**Screening of crystals that contain zirconium for a given Drude plasma energy**

Target: Drude plasma energy of 4.815 eV (tolerance 0.200 eV). Candidates: 11 crystals that contain zirconium. Method: PBEsol, the unnamed code, one candidate per run. The volume per atom of each candidate is known from earlier calculations:

| candidate | structure | volume per atom (Å³) |
|---|---|---|
| ZrTiC2 | R-3m | 11.3 |
| ZrAu2 | I4/mmm | 18.3 |
| ZrHf2CN2 | P-3m1 | 11.8 |
| ZrTiGe2 | R-3m | 18.3 |
| ZrTaB2 | P4/mmm | 12.9 |
| ZrV2C3 | I4/mmm | 10.2 |
| ZrWSi2 | P-6m2 | 17.0 |
| ZrNbC2 | P4/mmm | 11.8 |
| Zr2Ir | I4/mcm | 19.7 |
| ZrAs | R3m | 19.9 |
| LiZr | CsCl type | 18.3 |

In earlier results for crystals that contain zirconium, volume per atom and Drude plasma energy mostly move in opposite directions: a larger volume per atom means a lower Drude plasma energy. This informs which candidate is tried.

Candidate 1: ZrTaB2, result 6.333 eV.

This is too high, so a crystal with a larger volume per atom is next: ZrWSi2, with 17.0 Å³. It gives 4.713 eV.

Search complete: this crystal meets 4.815 eV.